### Crystals of three elements: looking for a suitable longitudinal speed of sound

Here is the search for a longitudinal speed of sound of 6.937 km/s, within 0.200 km/s, among 14 crystals of three elements. The longitudinal speed of sound was calculated for one candidate at a time, with PET-OMat-S in UPET. Earlier calculations already give us the mean nearest-neighbour distance for every candidate, listed here:

```
candidate         structure  mean nearest-neighbour distance (Å)
TaNbSi2              P4/mmm                               2.5812
Fe7CoB4                Cmm2                               2.1419
LiYTe2                  R3m                               2.8688
In4Sb3As              P-43m                               2.7776
SiGe2Pb               P-4m2                               2.5450
Sn7TeSe6               C2/m                               3.0263
Ga5Sb4As                R3m                               2.6273
Ta3NbW4                Pmmm                               2.7864
NiIrSi4                R-3m                               2.3798
La3Zn2Tl              P-3m1                               3.2881
Al2CoNi              P4/mmm                               2.4873
RbGeBr3    cubic perovskite                               3.0206
MnCrP2                P-3m1                               2.3163
BaSr3Pb4                 Cm                               3.3567
```

For crystals of three elements, previous results suggest that where the mean nearest-neighbour distance is larger, the longitudinal speed of sound is mostly lower. I let that guide the search.

The search began with Fe7CoB4, giving 7.279 km/s. Too high, so I moved to a crystal with a larger mean nearest-neighbour distance, namely NiIrSi4 (2.3798 Å), which gave 5.394 km/s. A straight line through the last two results puts the target at a mean nearest-neighbour distance of about 2.1851 Å. Of those left, MnCrP2 comes nearest with 2.3163 Å, and it gave 6.899 km/s. So this is the crystal in question, and the search ended after three runs.